One of 10 crystals that contain tellurium is to be found whose effective electron mass is 0.502 mₑ, to within 0.020 mₑ. PBEsol calculations in VASP treat one candidate at a time. Known band gaps of the candidates, from earlier calculations:

| candidate | band gap (eV) |
|---|---|
| Na2TeO4 (Cmcm) | 2.179 |
| Cs4SnTeS3 (R3m) | 1.814 |
| Mg2ZnAl3Sb3Te3 (Cm) | 1.395 |
| MgTe (zinc blende) | 2.346 |
| Zn7CdTe4Se2S2 (Pm) | 0.373 |
| CaTeO3 (P2_1/m) | 2.759 |
| AlGaAg2Te4 (I-4) | 0.650 |
| Ga4Te3Se2S (P1) | 0.972 |
| AlGaTeS2 (P4_3) | 2.222 |
| Cd4HgTe5 (Imm2) | 0.322 |

Guide: among crystals that contain tellurium, earlier results link a larger band gap with a larger effective electron mass in most cases. The search starts with Mg2ZnAl3Sb3Te3, which gives 0.100 mₑ. Since the value is too low, the next candidate has a larger band gap: CaTeO3, with 2.759 eV. Result: 0.983 mₑ. By a straight line through the last two points, the target lies near a band gap of 2.016 eV. Na2TeO4, with 2.179 eV, comes closest and gives 0.512 mₑ. The search is over: this is the crystal sought. Total: three runs.